Search of films that contain phosphorus for a crystal of given electron affinity

I search 9 films that contain phosphorus for an electron affinity of 4.397 eV ± 0.040 eV, calculating one candidate after another with PBE in GPAW. All calculations start from structures relaxed with PBEsol.

Earlier calculations give the band gap of each candidate:

```
candidate           crystal structure                    film  band gap (eV)
AlGa2As2P(11-20)                 P3m1                   5.9 Å           0.30
In4SbAsP2(010)                     Cm                   8.6 Å           1.13
Al6SbAsP4(010)                     Cm                  17.9 Å           0.59
AlGaSbP(11-20)                    R3m                   8.2 Å           0.89
Al2Ga2P2NCl3(100)                   –  10 Å, N at the surface           2.20
GaInSbP(11-20)                   P3m1                   6.3 Å           0.28
Mg5Si5As8P2(11-20)                  –  10 Å, P at the surface           0.47
Ga2PN(11-20)                     P3m1                   3.5 Å           2.33
AlGa4InAs2P4(010)                  Cm                  11.9 Å           0.87
```

Among films that contain phosphorus, a larger band gap has mostly gone with a smaller electron affinity in earlier results. This guides which candidate I try next.

Starting with Al2Ga2P2NCl3(100), I obtain 4.301 eV. That is too low, so I turn to a crystal with a smaller band gap: In4SbAsP2(010), at 1.13 eV. It gives 3.720 eV. For In4SbAsP2(010), the value went the wrong way, which shows that the band gap is only part of the picture. Since the value falls short, I move to a smaller band gap and choose AlGa2As2P(11-20) (0.30 eV). The result is 4.940 eV. From a straight line through the two latest results, the target lies near a band gap of 0.67 eV. Al6SbAsP4(010), with 0.59 eV, is closest and gives 4.384 eV. The result is close enough to 4.397 eV. I take this crystal as the answer.